From a set of 12 crystals that contain nitrogen, a crystal with a minimum direct gap of 2.8 eV, allowing a deviation of 0.2 eV, is to be found. Each candidate is calculated individually in GPAW 26.7.0 at the PBEsol level.

Earlier calculations provide the mean nearest-neighbour distance for each candidate. These values are collected below.

| candidate | mean nearest-neighbour distance (Å) |
|---|---|
| CuTeCN (P6_3mc) | 1.568 |
| Sc3AlIn2N6 (C2/m) | 2.189 |
| Y3GaN4 (P-43m) | 2.124 |
| ScAlIn2N4 (P2/m) | 2.184 |
| GaInN2 (P-4m2) | 2.032 |
| AlIn2N3 (I-4m2) | 2.037 |
| ScAl2N3 (Cmc2_1) | 1.926 |
| ScAlN2 (Pmmn) | 2.077 |
| Si5GeN8 (Cc) | 1.745 |
| Y2ScInN4 (P2/m) | 2.325 |
| BeSiN2 (Pca2_1) | 1.714 |
| Si3C3N8 (Pm) | 1.547 |

Among crystals that contain nitrogen, earlier results show that the minimum direct gap is mostly smaller where the mean nearest-neighbour distance is larger. The candidates are chosen with this in mind. For ScAlN2, the first candidate, the calculated minimum direct gap is 0.8 eV. This result is below the target, so a crystal with a smaller mean nearest-neighbour distance is taken next: BeSiN2, whose mean nearest-neighbour distance is 1.714 Å. It gives 4.4 eV. From the last two results, a linear estimate points to a mean nearest-neighbour distance of roughly 1.875 Å. Among those left, ScAl2N3 is closest with 1.926 Å. It returns 2.8 eV. With this result inside the tolerance, the crystal is identified as the one sought, after three runs.